Calculations with MACE-MPA-0 in MACE were run one candidate at a time to find which of 12 crystals of space group P2_1 gives a Young's modulus of 127.2 GPa within 8.0 GPa. Earlier calculations had given the following values of volume per atom for the candidates.

```
candidate  volume per atom (Å³)
Ru2SiGe                    13.9
CoPdSi2                    12.4
MnMoGe2                    14.9
Al2NiPt                    13.6
NaAgGeS3                   24.6
GaRu2P                     13.8
TiNbO4                     10.7
ZrHfTeSO2                  16.8
GaOs2P                     14.2
IrRuSi2                    13.1
ZrNbO4                     11.6
Pd2TeSe3                   21.6
```

Previous results for crystals of space group P2_1 had shown that a larger volume per atom was mostly accompanied by a lower Young's modulus, and the next pick was based on this.

Run one was done for Pd2TeSe3 and gave 59.1 GPa. The value was below the target. ZrHfTeSO2 followed, with a smaller volume per atom of 16.8 Å³, and yielded 79.4 GPa. To bring the value up, a smaller volume per atom was needed. GaOs2P, at 14.2 Å³, was calculated and returned 180.2 GPa. Drawing a straight line through the last two points gave a volume per atom of about 15.6 Å³. MnMoGe2, with 14.9 Å³, was nearest among those left and yielded 149.6 GPa. The search ended without a match. Based on the results so far and the rule that guided the search, the wanted crystal was expected to have a volume per atom between 14.9 Å³ and 16.8 Å³, but none of the untried candidates fell in that range. The closest result was that of MnMoGe2, at 149.6 GPa.